# Finding the isotropic strain that gives Cs (bcc) the wanted volume per atom

The question here is at which isotropic strain the volume per atom of Cs (bcc) reaches 111.7 Å³, within 0.6 Å³. I answer it with calculations using PBEsol in the unnamed plane-wave code. The calculations can be set up at -3, -2.5, -2, -1.5, -1, -0.5, 0, +0.5, +1, +1.5, +2, +2.5 and +3 %, and at no other settings.

The run at 0 % comes out at 108.4 Å³. So far the result is too low. It is known that a stretched lattice has more volume per atom. That points to +2.5 % as the next setting, and it gives 116.7 Å³. The straight line through the two latest points crosses the target at roughly +0.99 %. At +1 %, the nearest setting, the value is 111.7 Å³. With this result inside the tolerance, the search is complete after three runs.